Calculations with PBE in the unnamed plane-wave code are used to find the pressure at which ZnS (P4_2/mnm) has a band gap of 2.26 eV, within 0.02 eV. No settings other than -2, -1, 0, 0.3, 0.7, 1.5, 3, 5, 7.5 and 10 GPa can be used for runs.

A value of 2.17 eV results from the initial run at 0 GPa. The value lies below the target. To establish the direction, a further run is made at -1 GPa, which gives 2.10 eV. A straight line through the last two runs reaches the target at about 1.29 GPa. The nearest available setting, 1.5 GPa, gives 2.26 eV. The result at 1.5 GPa, 2.26 eV, is within the tolerance, so 1.5 GPa is taken as the answer.

A complete list of the runs, in the order in which they were carried out, is given below.

| pressure (GPa) | band gap (eV) |
|---|---|
| 0 | 2.17 |
| -1 | 2.10 |
| 1.5 | 2.26 |